The task is to find, among 14 crystals that contain sulfur, a crystal with an effective electron mass of 0.27 mₑ, within 0.02 mₑ. We calculate the effective electron mass for one candidate after another, with PBEsol in VASP 6.6.1. For reference, we list the band gap of each candidate. These values come from earlier calculations.

```
candidate,structure,band gap (eV)
Sn2SeS3,C2,1.505
CsZnPS4,I-4,2.611
Mg4Te3S,Pm-3m,0.463
CdPb3Se2S2,R3m,0.403
MgInS2I,P2/m,0.952
LiInS2,R3m,1.662
Sr4TeS3,Pm-3m,2.003
Mg5HgTe2Se3S,Cm,1.331
Ag2SeC2SN2,Pm,1.912
Mg3Pb3SeS5,P3m1,0.466
CuAgSb2S4,Pmn2_1,0.854
Mg5ZnS6,C2/m,1.809
Mg2Zn3Se2S3,R3m,1.826
AlIn3S6,R3,0.933
```

For crystals that contain sulfur, earlier results suggest a simple trend: the band gap and the effective electron mass tend to rise together, so a larger band gap mostly means a larger effective electron mass. We let this trend guide the search. The calculation for AlIn3S6 comes first and gives 0.10 mₑ. That lies below the target, so we look for a larger band gap. The choice is Mg5HgTe2Se3S, whose band gap is 1.331 eV, and the result is 0.16 mₑ. The last two results give a linear estimate. The target should lie at a band gap of about 2.061 eV. Among those left, Sr4TeS3 is closest at 2.003 eV. It yields 0.37 mₑ. A linear estimate gives a band gap of about 1.683 eV. Among the remaining candidates, LiInS2 comes closest at 1.662 eV. It gives 0.38 mₑ. The result for LiInS2 moved away from the target, against the rule of thumb, so the band gap is not all that counts. We continue the search. Since the value is too high, the next candidate should have a smaller band gap. We take Sn2SeS3, with 1.505 eV, which gives 0.26 mₑ. This crystal is the one we were looking for, so the search ends here.